Target: a density of 18.7 g/cm³, within 0.5 g/cm³. Candidates: 9 crystals of two elements. Each is calculated in turn with PET-OMat-S in UPET.

Candidates with their known mean atomic mass:

| candidate | mean atomic mass (u) |
|---|---|
| LaF3 (Fm-3m) | 49.0 |
| VMo3 (Cmmm) | 84.7 |
| Ge3Sn (P-6m2) | 84.1 |
| GdIr3 (Cu3Au type) | 183.5 |
| Au3W (Fm-3m) | 193.7 |
| TiN (zinc blende) | 30.9 |
| TiAu (WC type) | 122.4 |
| TiCo3 (I4/mmm) | 56.2 |
| ErSb (rock salt) | 144.5 |

Among crystals of two elements, a higher mean atomic mass has mostly gone with a higher density in earlier results. The choice follows this trend. ErSb comes first. Its density is 8.2 g/cm³. The last result is too low. A higher mean atomic mass points to Au3W (193.7 u), which gives 18.6 g/cm³. This is the crystal that was looked for, so the search ends.